Using PBE in VASP, we calculate the minimum direct gap of 11 films that contain titanium one at a time until we find one at 2.7 eV, within 0.1 eV. We start from the mean nearest-neighbour distance of each candidate, which earlier calculations provide:

| candidate | crystal structure | film | mean nearest-neighbour distance (Å) |
|---|---|---|---|
| TiZnO3(11-20) | R3c | 7.7 Å | 1.857 |
| ZrTiO4(100) | C2/m | 15.4 Å | 1.981 |
| TiSnSe4(110) | Imma | 8.0 Å | 2.542 |
| Rb2TiCl6(111) | Fm-3m | 5.9 Å | 2.602 |
| LaTi2TaO8(100) | I-4m2 | 7.1 Å | 1.877 |
| HfTiSi2C4(11-20) | P3m1 | 8.1 Å | 1.907 |
| TiO2(001) | P4_2/mnm | 5.9 Å | 1.801 |
| Ba2TiO4(001) | I4/mmm | 20.2 Å | 2.227 |
| ZrHfTi2O8(100) | I-4m2 | 6.8 Å | 1.869 |
| MgTi2O5(001) | Cmcm | 5.1 Å | 1.825 |
| TiSnPb2O6(100) | I4/m | 8.5 Å | 2.057 |

Earlier results for films that contain titanium show that those with a larger mean nearest-neighbour distance mostly have a smaller minimum direct gap. We use this to guide the choice of candidates.

The first candidate is ZrTiO4(100), and its minimum direct gap comes out as 2.1 eV.

Since the value is too low, we picked TiO2(001), which has a smaller mean nearest-neighbour distance of 1.801 Å. The result is 2.7 eV.

That matches the target of 2.7 eV within the tolerance, and the search ends after two runs.